## Picking one of the crystals that contain tellurium by its effective hole mass

There are 10 crystals that contain tellurium to choose from. The target is an effective hole mass of 0.23 mₑ, with a tolerance of 0.02 mₑ. The candidates are calculated one after another with r2SCAN in VASP 6.6.1. Earlier calculations give the band gap for every candidate. We collect them in the following table.

```
candidate    structure  band gap (eV)
Mg6TeSe3S2        P3m1            2.0
MgBeCd2Te4        P3m1            1.7
In2Ag2Te3S          C2            0.6
ScAlCdTe2S2         C2            2.0
Zn4TeSeS2           Cm            1.4
KInTe2          I4/mcm            1.4
SrCa2Te3          C2/m            2.0
Zn12Te10SeS         P1            1.7
Ge4Sn3Te6Se         Cm            0.4
Cd10Te8SeS          Pm            0.8
```

Earlier results for crystals that contain tellurium show a trend. Those with a larger band gap mostly have a larger effective hole mass. We use this to guide the choice.

For the first run, I chose SrCa2Te3. Its calculated effective hole mass is 0.36 mₑ. This is too high. The next choice is MgBeCd2Te4, which has a smaller band gap of 1.7 eV. Its result is 0.36 mₑ. The value lies above the target. A crystal with a smaller band gap is therefore next. This is Zn4TeSeS2, at 1.4 eV. The result is 0.36 mₑ. Since the value is too high, the search moves to a smaller band gap. The next candidate is Cd10Te8SeS, with 0.8 eV. It gives 0.22 mₑ. This crystal meets the target. No further candidates need to be checked.